**Selecting among crystals that contain titanium by density of states near the Fermi level**

The aim here is to find which of 12 crystals that contain titanium has a density of states near the Fermi level of 0.72 states/eV per atom within 0.02 states/eV per atom, calculating the density of states near the Fermi level with PBEsol in VASP 6.6.1 for one candidate at a time.

For each candidate, the mean nearest-neighbour distance is already known from previous calculations and is shown below.

```
candidate,mean nearest-neighbour distance (Å)
ZrTiCrC (P-6m2),2.3221
TiO (NiAs type),2.1357
Ti3Ru2Mo (P4/mmm),2.6534
TiNb2MoN4 (P-3m1),2.1755
TiTaC2 (Pmmn),2.1706
TiAl3Co3W (P-4m2),2.5647
Ti2NbCN2 (P3m1),2.1254
HfTiNbVN4 (P2/m),2.1500
LaYTi2Se6 (Fm-3m),2.6387
TiH (P4_2/mmc),1.8494
TiCuIrW (P4mm),2.5810
TiAl2Co2 (I4mm),2.4638
```

Since earlier results for crystals that contain titanium mostly pair a larger mean nearest-neighbour distance with a higher density of states near the Fermi level, candidates were chosen with this in mind.

For TiNb2MoN4, the first candidate, the calculated density of states near the Fermi level is 0.41 states/eV per atom. As the result falls short of the target, TiAl3Co3W, with a larger mean nearest-neighbour distance of 2.5647 Å, is calculated next and gives 1.01 states/eV per atom. A linear estimate based on the last two results suggests a mean nearest-neighbour distance of about 2.3766 Å. The nearest remaining candidate is ZrTiCrC, at 2.3221 Å, with a result of 0.67 states/eV per atom. To raise the value, the search moves to a larger mean nearest-neighbour distance and takes TiAl2Co2 (2.4638 Å), which gives 0.72 states/eV per atom. The value is close enough to 0.72 states/eV per atom to identify this crystal as the one sought, after four runs.